## Setting the lattice parameter a of Cd4HgTe5 (Imm2) by varying the share of Te replaced by Se

Calculations with Stillinger-Weber in LAMMPS are used to find the share of Te replaced by Se at which the lattice parameter a of Cd4HgTe5 (Imm2) equals 4.445 Å within 0.010 Å. Only the settings 0, 40, 60, 80 and 100 % are available for calculation, and no values in between can be run.

The search begins at 60 %, with a result of 4.397 Å. That is too low, and one run does not show which way to go, so a second run follows at 40 %. It gives 4.439 Å. This is within the tolerance. The search is complete after two runs.